Among 12 crystals of three elements, we look for one whose maximum zone-centre phonon frequency without LO shift comes to 364.8 cm⁻¹, allowing 10.0 cm⁻¹ either way. We calculate the maximum zone-centre phonon frequency without LO shift with PBEsol in GPAW, one crystal at a time. Here are the candidates together with their volumes per atom, taken from earlier calculations.

| candidate | volume per atom (Å³) |
|---|---|
| VGe2B (P3m1) | 14.76 |
| KAgCl2 (P4/mmm) | 24.29 |
| BaCdPt (P-6m2) | 27.97 |
| In2PN (Pmn2_1) | 19.74 |
| Ta2Al3Ir (P6_3/mmc) | 15.17 |
| TiTaMo (P3m1) | 16.31 |
| Si3GeC4 (Pmm2) | 10.79 |
| Si2Ge3Sn (Cm) | 23.63 |
| TaNbP2 (Pc) | 15.52 |
| Si2GeSn (P-4m2) | 24.09 |
| KAgF2 (P-3m1) | 16.44 |
| Na2LiS3 (Amm2) | 20.07 |

When we choose among the candidates, a pattern from earlier results helps. In crystals of three elements, those with a larger volume per atom mostly have a lower maximum zone-centre phonon frequency without LO shift.

1. Our first choice is BaCdPt, and the calculation gives 154.1 cm⁻¹.
2. Too low. So the next pick has a smaller volume per atom. Na2LiS3, with 20.07 Å³, gives 459.0 cm⁻¹.
3. If we draw a straight line through the last two results, it reaches the target at a volume per atom of roughly 22.51 Å³. The closest remaining candidate is Si2Ge3Sn (23.63 Å³), which gives 456.9 cm⁻¹.
4. Since the value exceeds the target, the next candidate should have a larger volume per atom. The calculation for KAgCl2, whose volume per atom is 24.29 Å³, gives 253.2 cm⁻¹.
5. Too low, so next comes Si2GeSn with a smaller volume per atom of 24.09 Å³, giving 376.6 cm⁻¹.

The search has now run its course without finding the crystal it was looking for. Based on the results and the rule we followed, the volume per atom of that crystal should lie between 24.09 Å³ and 24.29 Å³. The remaining candidates all lie outside this range. For reference, the closest result was that of Si2GeSn, at 376.6 cm⁻¹.